We searched 12 crystals of three elements for one with a band gap of 6.89 eV, within 0.10 eV. Each candidate was calculated in turn with WC in Elk. We took the structures from earlier relaxations with PBE. The known mean atomic mass of every candidate is listed below.

| candidate | mean atomic mass (u) |
|---|---|
| KMgF3 (cubic perovskite) | 24.1 |
| InCuTe2 (P-4m2) | 108.4 |
| Al2CS (R3m) | 24.5 |
| Ga2SbP (R-3m) | 73.0 |
| Ni2AgSn (Heusler) | 86.0 |
| HfNbC2 (P-6m2) | 73.9 |
| Ga3AlN4 (P-43m) | 36.5 |
| MgCdSe2 (P3m1) | 73.7 |
| GaBP2 (P3m1) | 35.6 |
| ScNiSb (half-Heusler) | 75.1 |
| NbVW2 (P2/m) | 127.9 |
| YAlO3 (cubic perovskite) | 32.8 |

The choice of candidates followed a trend from earlier results for crystals of three elements. In these, the band gap mostly falls as the mean atomic mass rises.

We began with MgCdSe2, which gives 1.15 eV.

The result falls short of the target. KMgF3, with its lower mean atomic mass of 24.1 u, gives 6.88 eV.

This is the crystal that was sought.